### Tuning the volume per atom of BaTiO3 (Amm2) by biaxial strain in the (100) plane

We want the biaxial strain in the (100) plane at which BaTiO3 (Amm2) has a volume per atom of 13.07 Å³, with a tolerance of 0.04 Å³. Each run is a PBE calculation in Quantum ESPRESSO. Runs can be done at -2.4, -1.2, 0, +1.2 and +2.4 %, and at no other setting.

At 0 %, the first run gives 13.49 Å³. The next run uses −1.2 % and gives 13.28 Å³. This choice follows from two facts: the value so far is too high, and stretching a crystal usually gives it more volume. The linear estimate from the last two runs is about −2.4 %. At −2.4 %, the nearest available setting, the result is 13.07 Å³. The result meets the target of 13.07 Å³ within the tolerance. The search stops here.